## Screening of crystals of three elements by maximum zone-centre phonon frequency without LO shift

The aim is to find, among 12 crystals of three elements, one with a maximum zone-centre phonon frequency without LO shift of 1143.91 cm⁻¹ within 40.00 cm⁻¹. Candidates are calculated one after the other with PET-MAD-S 1.6 in UPET. The mean atomic mass of each candidate is already known and is listed below.

```
candidate  structure  mean atomic mass (u)
GaInO3      P6_3/mmc                 46.51
Al2GaSb3        Imm2                 81.49
B5P2N3           R3m                 15.80
Cs3BrCl2       P-6m2                 91.59
NaCuBr2       P4/mmm                 61.59
Y3Si2F         P-4m2                 56.98
CdCuGe          Ima2                 82.86
CrW2O9          Cmmm                 46.97
TiNbSi4         Amm2                 42.19
Al6Cu2Ru       P-3m1                 43.34
Rb2CaH4       I4/mmm                 30.72
HfV3N4          R-3m                 48.42
```

The choice is guided by earlier results for crystals of three elements, in which a higher mean atomic mass mostly coincides with a lower maximum zone-centre phonon frequency without LO shift.

We start with Y3Si2F, which gives 337.16 cm⁻¹. The result falls short of the target. The next candidate therefore has a lower mean atomic mass: B5P2N3 (15.80 u), which gives 1162.06 cm⁻¹. This result lies within the tolerance, so this crystal is the one looked for.